Among 13 crystals of the CsCl type, the one with a volume per atom of 15.14 Å³, within 0.50 Å³, is sought. The volume per atom is calculated with PBEsol+D3(BJ) in GPAW for one candidate at a time.

The candidates are listed below together with their mean atomic mass, which is known beforehand.

```
candidate,mean atomic mass (u)
CsI,130
TlCl,120
TiAu,122
TaRu,141
AlRh,65
AlIr,110
AlCu,45
TiCo,53
MnRh,79
TiPd,77
NaCl,29
AlNi,43
AlRu,64
```

In earlier results for crystals of the CsCl type, the volume per atom is mostly larger when the mean atomic mass is higher. The selection of candidates is based on this.

The calculation of TiAu is carried out first and gives 16.11 Å³. This result is above the target, so a crystal with a lower mean atomic mass is taken next: TlCl, whose mean atomic mass is 120 u. It gives 25.23 Å³. The calculation of TlCl does not follow the rule of thumb, as the result moved away from the target. Other factors besides the mean atomic mass are thus involved, and the search continues. A lower mean atomic mass is sought in the next candidate because the last result lies above the target. This leads to TiPd, with 77 u, which gives 14.82 Å³. The target is thereby met within the tolerance, and this crystal is taken as the one looked for.